**Which biaxial strain in the (100) plane gives Cs2Li2SiO4 (P-1) the density we want**

Take Cs2Li2SiO4 (P-1). Which biaxial strain in the (100) plane gives it a density of 4.192 g/cm³, to within 0.010 g/cm³? We'll find out by running PBE in VASP 6.6.1. We can't pick any setting we like. We can run at -3.6, -2.4, -1.2 and 0 %, and only there.

First run: 0 %. Result: 4.120 g/cm³. So far the value is too low. We know that stretching a crystal usually lowers its density. So the next setting is -1.2 %. It gives 4.190 g/cm³. Close enough to 4.192 g/cm³. We can stop.